Find the strain along [0001] under uniaxial stress at which Si7SnC8 (P3m1) has a band gap of 0.937 eV, within 0.001 eV. The runs use PBEsol in the unnamed code. The available settings are limited to -3, -2, -1 and 0 %.

We begin at 0 % and obtain 0.804 eV. The first run, at an end of the range, falls short, so the remaining candidates all lie on one side of it. The next, −1 %, yields 0.880 eV. A straight line through the last two runs reaches the target at about −1.8 %. The nearest available setting is −2 %, which gives 0.933 eV. The last step went the right way but not far enough, so the next run is at −3 %, further on. It gives 0.940 eV. Neither −3 % nor −2 % is within the tolerance, although 0.937 eV lies between their results. Of the two, −3 % is closer, with 0.940 eV. Straight-line interpolation puts the target at about −2.6 %.